For Mg3ZnO4 (I4/mmm), we seek the biaxial strain in the (001) plane that yields a minimum direct gap of 3.33 eV to within 0.02 eV, by means of PBE calculations in VASP. Runs are available exclusively at 0, +1.2, +2.4 and +3.6 %, and no intermediate settings were examined.

An initial run at +2.4 % yields 3.20 eV. This falls short of the target, and a single run does not indicate the direction of change, so a second run is performed at 0 %, giving 3.39 eV.

A straight line through the last two runs reaches the target at approximately +0.8 %. The nearest available setting, +1.2 %, gives 3.30 eV. The target of 3.33 eV lies between the results for the adjacent settings 0 % and +1.2 %, yet neither falls within the tolerance. The closer of the two is +1.2 %, at 3.30 eV, and linear interpolation places the target at approximately +0.8 %.

The runs are tabulated below in the order in which they were made.

| strain (%) | minimum direct gap (eV) |
|---|---|
| 2.4 | 3.20 |
| 0 | 3.39 |
| 1.2 | 3.30 |